### Matching a wanted maximum zone-centre phonon frequency without LO shift within crystals of four elements

Task: among 10 crystals of four elements, find one whose maximum zone-centre phonon frequency without LO shift is 287.45 cm⁻¹, within 10.00 cm⁻¹. Candidates are computed one after another. We use PBE+D3(BJ) in VASP.

Earlier calculations give the volume per atom of each candidate. The table lists these values.

```
candidate	volume per atom (Å³)
Bi2Sb2Se3S3 (R3m)	25.9
W3MoTe2Se6 (Pmm2)	21.0
LiTlSO (P4/nmm)	15.8
AlAuTeSe (Pmm2)	23.7
BiSbTe2Se (P2/m)	30.8
CaMgH4O4 (C2/m)	9.3
ZnCd2SnO4 (Amm2)	13.9
TiHgCl2O2 (Pmm2)	18.5
WMoSe3S (Cm)	19.2
ScGaTeSe2 (R3m)	23.8
```

Among crystals of four elements, a larger volume per atom mostly goes with a lower maximum zone-centre phonon frequency without LO shift. Earlier results show this. We use it to pick the next candidate.

The first candidate is ZnCd2SnO4. Its maximum zone-centre phonon frequency without LO shift comes out as 447.29 cm⁻¹. The value is too high. We choose TiHgCl2O2, whose volume per atom is larger, at 18.5 Å³. It returns 467.73 cm⁻¹. TiHgCl2O2 did not behave as expected. Its value moved away from the target. The volume per atom alone does not decide the result. We continue. Being too high, the value called for a crystal with a larger volume per atom. WMoSe3S, at 19.2 Å³, was chosen and gave 398.31 cm⁻¹. Too high. The next candidate needs a larger volume per atom. We take W3MoTe2Se6, at 21.0 Å³. The result is 331.20 cm⁻¹. A linear estimate asks for a volume per atom of about 22.2 Å³. Of the remaining crystals, AlAuTeSe is nearest, with 23.7 Å³. This gives 283.26 cm⁻¹. This crystal fits. The search is complete after five runs.